## Finding the share of Pb replaced by Cd that gives SnPb2S3 (P2_1/m) a chosen lattice parameter b

Which share of Pb replaced by Cd gives SnPb2S3 (P2_1/m) a lattice parameter b of 4.167 Å within 0.010 Å? Runs with PBE in Quantum ESPRESSO answer this. Calculations can be run at 0, 25, 50, 75 and 100 % and at no other settings.

The first run, at 100 %, gives 3.986 Å. Since the first run, at an extreme setting, fell short, the remaining candidates all lie on one side. 75 % gives 4.040 Å. A straight line through the last two results points to about 16 %. The nearest setting, 25 %, gives 4.164 Å. That matches 4.167 Å within tolerance, and the search stops here, after three runs.